To determine which of 13 crystals that contain cadmium has a Young's modulus of 89.0 GPa (tolerance 5.0 GPa), successive MACE-MPA-0 calculations were performed in MACE 0.3.16, one candidate at a time.

Values of formation energy for each candidate, taken from earlier calculations, are listed below.

```
candidate,structure,formation energy (eV/atom)
ZnCdSb2O7,Imma,-1.4944
CdSnTeS,R3m,-0.3687
Mg3Cd3Se4S2,Cm,-0.9727
Zn5CdO6,P3m1,-1.4784
MgZn2CdO4,I4/mmm,-1.6506
CdSnTeSe,R3m,-0.3877
Mg12In2CdAg,I4/mmm,-0.0771
MgZn2CdGe2O8,Imm2,-1.7870
Cd6SeS5,P3m1,-0.6412
CdPb6Se7,R-3m,-0.5582
MgZn2Cd2S5,R3m,-0.8424
EuCd2SbAs,P-3m1,-0.5618
LiCdH2,P4/mmm,0.0656
```

The selection relied on a trend seen in earlier results for crystals that contain cadmium, in which a higher formation energy usually accompanies a lower Young's modulus.

We began with Mg12In2CdAg, for which the Young's modulus was calculated to be 42.5 GPa.

With the result below the target, the search moved to EuCd2SbAs, whose formation energy is lower at -0.5618 eV/atom, and obtained 44.6 GPa.

The result lies below the target. The next candidate, Mg3Cd3Se4S2, has a lower formation energy (-0.9727 eV/atom) and gave 41.9 GPa.

The calculation for Mg3Cd3Se4S2 moved the result in the wrong direction, showing that other factors besides the formation energy play a part. The search went on. Since the value was too low, Zn5CdO6 was calculated next, its formation energy of -1.4784 eV/atom being lower. The result was 91.9 GPa.

This crystal thus satisfies the target of 89.0 GPa and concludes the search.